The question here is at which biaxial strain in the (0001) plane the effective electron mass of MoSe2 (P6_3/mmc) reaches 0.48 mₑ, within 0.01 mₑ, and we answer it with GLLB-SC calculations in GPAW 26.7.0. The geometries used here come from an earlier relaxation with PBE+D3(BJ). Keep in mind, though, that runs are possible at -3, -2, -1 and 0 % and nowhere in between.

First we try 0 %. That gives 0.53 mₑ.

The first run lay at the limit of the available settings, and its value is too high. Of the settings left, −1 % is taken next. The result is 0.49 mₑ. That is within the tolerance of the target, so the search stops here.